Calculations with r2SCAN+SOC in the unnamed code are used to determine the pressure at which WMo3N4 (P6_3mc) reaches a density of 11.014 g/cm³, allowing a deviation of 0.020 g/cm³. Calculations are available only at 0, 2.5, 5 and 7.5 GPa, so the answer can be given only in terms of these settings.

At 0 GPa, the initial run produces 10.889 g/cm³. The value obtained so far is too low, and since pressure raises the density, the next run was placed at 2.5 GPa, which gave 10.966 g/cm³. A linear estimate based on the last two runs puts the target near 4.1 GPa. Since the closest setting available is 5 GPa, the run is made there, with a result of 11.041 g/cm³. At this point the search stops without success. The results for 2.5 GPa and 5 GPa enclose the target of 11.014 g/cm³, yet these neighbouring settings both miss the tolerance. Of the two, 5 GPa comes closest with 11.041 g/cm³, and a linear estimate between them puts the target at approximately 4.1 GPa.